The biaxial strain in the (0001) plane at which the density of AlGa2In2P5 (R3m) equals 4.266 g/cm³ within 0.010 g/cm³ is sought. Calculations are carried out with PBEsol in VASP. Only the settings -3.6, -2.4, -1.2 and 0 % are available for runs.

The search is started at −3.6 %, where 4.339 g/cm³ is found.

The value obtained so far is too high. Since stretching a crystal usually lowers its density, the next run is made with −2.4 %, which gives 4.262 g/cm³.

This is within the tolerance around the target of 4.266 g/cm³, and the search is ended after two runs.

For a result of exactly 4.266 g/cm³, interpolation between the runs gives a setting of approximately −2.46 %.